Which biaxial strain in the (001) plane gives Al6Co2RhRu3 (Cmmm) a density of 7.418 g/cm³, within 0.010 g/cm³, is determined here by calculations with PBEsol in GPAW 26.7.0. Runs could be performed at -0.8, 0, +0.8 and +1.6 % and at no other settings.

The search begins at 0 %, which gives 7.496 g/cm³. The value so far was too high. Since stretching a crystal usually lowers its density, the next run moved to +1.6 %, which gave 7.349 g/cm³. The last two runs, joined by a straight line, point to about +0.85 %. The closest available setting, +0.8 %, gives 7.423 g/cm³. That result is within the tolerance, and no further runs were needed.

Below, each of the runs described in this section is listed in the order in which it was made.

| strain (%) | density (g/cm³) |
|---|---|
| 0 | 7.496 |
| 1.6 | 7.349 |
| 0.8 | 7.423 |